### Target mean nearest-neighbour distance for Si2GeSnO8 (Imm2): search over the biaxial strain in the (100) plane

The question is at which biaxial strain in the (100) plane the mean nearest-neighbour distance of Si2GeSnO8 (Imm2) reaches 1.80 Å, within 0.01 Å. It is answered by SevenNet-l3i5 calculations in SevenNet. The runs are restricted to -1.2, 0, +1.2 and +2.4 %.

The search is started at +1.2 %, where 1.83 Å results. It is known that stretching a crystal usually moves its atoms apart. With the current value too high, the search was therefore moved to -1.2 %, which gave 1.80 Å. The result lies close enough to the target, and no further runs are needed. In total, two runs were made.